**Determination of the share of Hf replaced by Ti yielding a specified mean nearest-neighbour distance for HfSe2 (CdI2 type)**

For HfSe2 (CdI2 type), the share of Hf replaced by Ti that brings the mean nearest-neighbour distance to 2.624 Å within 0.006 Å was sought through calculations with rev-vdW-DF2 in VASP. Calculations can be performed only at the following settings: 0, 25, 50, 75 and 100 %.

The first run, at 75 %, gave 2.574 Å.

As the value was too low and the direction of change was not yet known, a second run was made at 25 %. It gave 2.623 Å. With this, the target was reached to within the tolerance after two runs in total.